## Step by step: choosing the biaxial strain in the (001) plane for a wanted density in BaSrTiPbO6 (Pmm2)

We searched for the biaxial strain in the (001) plane at which BaSrTiPbO6 (Pmm2) had a density of 6.605 g/cm³, allowing a deviation of 0.009 g/cm³. All runs used r2SCAN in the unnamed code. We could only run calculations at 0, +0.8, +1.6 and +2.4 %, so we limited the search to these settings.

We started at 0 % and got 6.786 g/cm³. We were too high at this stage. Since stretching a crystal usually lowers its density, we moved to +1.6 %, on the side that should correct this. That run gave 6.670 g/cm³. A linear estimate from the last two runs put the target near +2.50 %. We used +2.4 %, the closest setting we could take, and obtained 6.607 g/cm³. The value lay within the tolerance, and the search was complete after three runs.